We look for the thickness of a film with (11-20) faces that gives Sc2SeC (R3m) a mean nearest-neighbour distance of 2.1977 Å, within 0.0007 Å. Each run is an r2SCAN calculation in the unnamed code. Runs were possible at a fixed set of settings only. These were 5.7, 7.6, 9.5 and 11.4 Å.

At 7.6 Å, the calculation gives 2.1994 Å. That is too high. One run does not show which way to go, so we try 11.4 Å. It gives 2.2441 Å. We went the wrong way. At 5.7 Å, on the opposite side, the calculation gives 2.1976 Å. The target is reached, and the search ends after three runs.